### Finding the pressure that gives Ga2InB3N6 (P3m1) a wanted lattice parameter c

We want the lattice parameter c of Ga2InB3N6 (P3m1) to be 14.686 Å, within 0.003 Å, and vary the pressure to get there. The calculations use PET-MAD-S 1.6 in UPET. Possible runs are restricted to the settings 0, 1.5, 3 and 4.5 GPa.

At 0 GPa the result is 14.745 Å. So far the result is too high. From physics we know that pressure usually shortens the lattice parameters. Following that, the next run is at 3 GPa, which gives 14.705 Å. The linear estimate from the last two runs is about 4.4 GPa. The nearest setting that can be used is 4.5 GPa. It gives 14.687 Å. The result falls within the tolerance. No further runs are needed.